# Finding a chosen formation energy among crystals of three elements

Question: which of 11 crystals of three elements has a formation energy of -1.3468 eV/atom, within 0.0800 eV/atom? The formation energy is calculated for one candidate at a time, with PBE in CP2K 2026.2.

Listed below is the mean atomic mass of every candidate, known in advance.

| candidate | structure | mean atomic mass (u) |
|---|---|---|
| Si3SeO8 | C2 | 24.3 |
| NbWMo2 | Heusler | 117.2 |
| Hf2InS3 | P-3m1 | 94.7 |
| Si6PbC7 | I-4m2 | 32.8 |
| KCoS2 | C2/c | 40.5 |
| IrTeSe | Cm | 132.9 |
| Cd7HgSe8 | P3m1 | 101.2 |
| Ti2SeS | Imm2 | 51.7 |
| Zr2HfAl | Heusler | 97.0 |
| TiGeO3 | Amm2 | 33.7 |
| TaW2Mo2 | Cm | 148.1 |

Among crystals of three elements, a higher mean atomic mass mostly goes with a higher formation energy, according to earlier results. The choice follows this.

Starting with IrTeSe, the formation energy comes out at -0.2037 eV/atom. Since the value is too high, a crystal with a lower mean atomic mass is chosen next. This is Ti2SeS, with 51.7 u, and it gives -1.3080 eV/atom. That matches. Search done after two runs.